**Pressure as a handle on the minimum direct gap of AlB5N6 (Cm)**

We look for the pressure at which AlB5N6 (Cm) has a minimum direct gap of 6.193 eV, within 0.005 eV, using r2SCAN in VASP 6.6.1. We took the structures as relaxed with LDA and did not relax them again. Keep in mind that runs can be done only at 0, 4, 8 and 16 GPa.

At 0 GPa, the first result is 6.162 eV. An extreme setting was used first, and the result was too low. The remaining candidates all lie on one side of it. Next is 8 GPa, with a result of 6.220 eV. A linear estimate from the last two runs puts the target near 4.3 GPa. We run at 4 GPa, the closest setting available, and get 6.192 eV. This meets the target of 6.193 eV within the tolerance, so no further runs are needed. In total the search took three runs.